## Selecting among crystals of space group R-3m by transverse speed of sound

Among 14 crystals of space group R-3m, one with a transverse speed of sound of 3.13 km/s, within 0.07 km/s, is sought. Calculations use SevenNet-0 in SevenNet, one candidate per run.

Each candidate's mean atomic mass is known in advance:

```json
[
  {"candidate": "Na2V3Cl8", "mean atomic mass (u)": 37.11},
  {"candidate": "Cu3Ir", "mean atomic mass (u)": 95.71},
  {"candidate": "Al4CoAgRu2", "mean atomic mass (u)": 59.61},
  {"candidate": "HfVO4", "mean atomic mass (u)": 48.90},
  {"candidate": "Zr2SeN", "mean atomic mass (u)": 68.86},
  {"candidate": "NdSiO", "mean atomic mass (u)": 62.77},
  {"candidate": "TiCrC2", "mean atomic mass (u)": 30.97},
  {"candidate": "Mg2Ni3N", "mean atomic mass (u)": 39.78},
  {"candidate": "Sn2SeS", "mean atomic mass (u)": 87.11},
  {"candidate": "FePd", "mean atomic mass (u)": 81.13},
  {"candidate": "Zr3GeO8", "mean atomic mass (u)": 39.52},
  {"candidate": "TaNb4N5", "mean atomic mass (u)": 62.26},
  {"candidate": "Mg2Ni3B", "mean atomic mass (u)": 39.25},
  {"candidate": "NaN3", "mean atomic mass (u)": 16.25}
]
```

For crystals of space group R-3m, earlier results link a higher mean atomic mass to a lower transverse speed of sound in most cases. This trend guides which candidate comes next.

First run: Zr2SeN, giving 2.97 km/s.

To raise the value, NdSiO (mean atomic mass 62.77 u, so lower) is tried: 2.50 km/s.

For NdSiO, the result departs from the target despite its mean atomic mass. The search goes on. Mg2Ni3N follows, chosen for its lower mean atomic mass of 39.78 u. Result: 3.13 km/s.

This is close enough to 3.13 km/s. The crystal sought has been found after three runs.